For HfSnSO2 (P4/mmm), we search for the pressure that gives a mean nearest-neighbour distance of 2.282 Å within 0.001 Å, using r2SCAN in VASP. Runs exist only at the following settings: 0, 2, 4 and 6 GPa.

At 0 GPa, the first calculation yields 2.312 Å. So far the result is too high. Because pressure usually brings the atoms closer together, the next run uses 2 GPa and obtains 2.301 Å. Drawing a straight line through the last two results, we expect the target at about 5.5 GPa. The run at 6 GPa, the nearest option, yields 2.282 Å. That matches the target of 2.282 Å within the tolerance, and the search ends after three runs.

All runs mentioned above appear in the table below, from first to last.

| pressure (GPa) | mean nearest-neighbour distance (Å) |
|---|---|
| 0 | 2.312 |
| 2 | 2.301 |
| 6 | 2.282 |